### Selection of a crystal by volume per atom from crystals that contain tantalum

Calculations with PET-OMat-S in UPET 0.3.1 were made for one candidate after another, to find among 8 crystals that contain tantalum one with a volume per atom of 10.76 Å³ within 0.20 Å³.

For all candidates, the mean atomic mass had been known in advance:

```
candidate,structure,mean atomic mass (u)
TaMo2N3,P-3m1,69.15
LaYTa2S8,Cm,70.52
TaWMo2Si8,Pmmm,65.11
Ta3V8W,R3m,94.52
TiTaC2,R-3m,63.21
TaVCN,Pmm2,64.48
Ta4MoC5,R-3m,87.98
Sc2TaNbRu4Si4,Pm,73.37
```

Since earlier results for crystals that contain tantalum had mostly paired a higher mean atomic mass with a larger volume per atom, this relation was used to pick the next candidate.

LaYTa2S8 was calculated first and gave 23.89 Å³.

This was too high, so a crystal with a lower mean atomic mass came next: TiTaC2, with 63.21 u. It gave 10.74 Å³.

The result matched the target of 10.76 Å³ within the tolerance, so this crystal was the one sought.